Dependence of the lattice parameter b of Ga4In2As5P (Pm) on the share of As replaced by Sb

For Ga4In2As5P (Pm), the share of As replaced by Sb is varied until the calculated lattice parameter b equals 4.167 Å within 0.010 Å. All runs use SevenNet-l3i5 in SevenNet. Calculations are available only at the settings 0, 20, 60, 80 and 100 %.

Starting at 80 %, the calculation produces 4.346 Å. The first result exceeds the target. To learn which way the value changes, a second run is made at 60 %, and it yields 4.292 Å.

A straight line fitted to the previous two runs crosses the target at about 14 %. The next calculation uses the closest available setting, 20 %, and yields 4.197 Å. A linear estimate from the last two results places the target near 7 %. The closest setting that can be used is 0 %, and it yields 4.140 Å. Between the neighbouring settings 0 % and 20 %, the result passes the target of 4.167 Å, but neither setting gives a value within the tolerance. The closest result, 4.140 Å, belongs to 0 %. A linear estimate between the two puts the target at about 9 %.